We look for the shear strain between [100] and [001] that gives Si2Ge3Sn (I-4m2) a mean nearest-neighbour distance of 2.472 Å, to within 0.001 Å, using GFN1-xTB in tblite 0.8.0. We can run the calculations only at 0, +1.2, +2.4 and +3.6 %.

We begin with 0 %, which yields 2.482 Å. At the extreme setting tried first, the value is too high, so only one direction is open. The next run takes +2.4 % and returns 2.475 Å. The linear estimate from the last two runs points to +3.4 %. We run at +3.6 %, the closest setting we have, and get 2.472 Å. That is within the tolerance. The search takes three runs in total.